This search concerns 16 crystals that contain mercury, of which one with a longitudinal speed of sound within 0.06 km/s of 4.01 km/s is to be found. Each candidate is evaluated separately in UPET with PET-OMat-S.

The mean atomic mass of each candidate is already known and is listed below.

\begin{tabular}{lr}
\hline
candidate & mean atomic mass (u) \\
\hline
Hg3PbTe4 (Pm-3m) & 164.92 \\
CsHg4As3 (P4/mmm) & 145.00 \\
Hg5Te2S3 (R3m) & 135.43 \\
Hg5TeSe2S2 (I-4m2) & 135.26 \\
Eu2AlHg (Heusler) & 132.87 \\
LiHg (CsCl type) & 103.77 \\
Ti2HgSn (Pmmm) & 103.76 \\
RbHgBr3 (cubic perovskite) & 105.15 \\
Cd4HgTe5 (Imm2) & 128.82 \\
GaCuHg2Se4 (I-4) & 106.29 \\
ZnCd2HgS4 (Pc) & 77.38 \\
Ga3InHg2Se8 (C2) & 96.92 \\
Mg3Hg3Te5Se (P3m1) & 115.97 \\
KHgCO3F (P-6m2) & 45.53 \\
BeHg2S3 (Imm2) & 84.40 \\
Cd2Hg2Te2SeS (Pmm2) & 124.03 \\
\hline
\end{tabular}

In earlier results for crystals that contain mercury, the mean atomic mass and the longitudinal speed of sound mostly move in opposite directions: a higher mean atomic mass goes with a lower longitudinal speed of sound. This trend is used in selecting the next candidate.

Mg3Hg3Te5Se was calculated first and yielded 3.06 km/s. As the last result is too low, ZnCd2HgS4, with a lower mean atomic mass (77.38 u), was calculated next and gave 3.97 km/s. The target of 4.01 km/s is thereby met within the tolerance, and this crystal is identified as the one sought.